## Selecting one of the crystals that contain lead by its band gap

Among 12 crystals that contain lead, we seek one whose band gap is 3.00 eV, to within 0.09 eV. Each candidate is calculated in turn with GLLB-SC, using GPAW 26.7.0. The crystal structures used here had previously been relaxed with PBEsol. For all candidates, the mean atomic mass is known in advance. The values are as follows.

```
candidate            mean atomic mass (u)
Pb6Te3Se2S (P3m1)                     151
PbAsO3 (Fm-3m)                         66
TaPb2BiO6 (Amm2)                       90
SnPb3Te2Se2 (C2/m)                    144
HgPb4SeS4 (Cm)                        124
Pb2SeS (C2/m)                         131
BaTi2PbO6 (Pm)                         54
Cd6HgPbSe8 (Pm)                       107
CsNaPb2Br6 (P4/mmm)                   105
LiPb2BiO6 (R3)                         73
Pb4TeSe2S (C2/m)                      143
Pb3Te2Se (C2/m)                       159
```

Earlier results for crystals that contain lead show that those with a higher mean atomic mass mostly have a smaller band gap. This guides the choice of the next candidate. We begin with Pb6Te3Se2S, for which the calculation gives 1.20 eV. Too low a value calls for a lower mean atomic mass. The next candidate is TaPb2BiO6, at 90 u, and it yields 3.06 eV. This meets the requirement, and the search is complete after two runs.